Selection by band gap among crystals that contain bismuth

Target for this search: a band gap of 0.4 eV, within 0.1 eV, among 12 crystals that contain bismuth. The candidates are calculated one by one with PBE in GPAW. As a guide, the mean atomic mass of each candidate is tabulated below.

| candidate | structure | mean atomic mass (u) |
|---|---|---|
| ScBiSeO2 | I4mm | 73 |
| KTi2BiO6 | P4/mmm | 44 |
| NaBi3 | Cu3Au type | 162 |
| ScPb2BiO6 | Fm-3m | 76 |
| Sc6BiSb | P-6m2 | 75 |
| Ga5Bi | R-3m | 93 |
| NaMnBi | P4/nmm | 96 |
| Be3BiSb | Pmm2 | 72 |
| Cs4NbBiBr4Cl8 | C2/m | 80 |
| Sn3Bi2 | P-3m1 | 155 |
| NaLiBi2F12 | R-3m | 42 |
| BaNb2Bi2O11 | R-3m | 57 |

For crystals that contain bismuth, previous results indicate that the band gap is mostly smaller when the mean atomic mass is higher. This is used to order the candidates.

For KTi2BiO6, the first candidate, the calculation gave 1.8 eV. Too high. Following the rule of thumb, NaMnBi was chosen next for its higher mean atomic mass of 96 u, and it gave 0.4 eV. This identifies the crystal in question, and no further candidates were examined.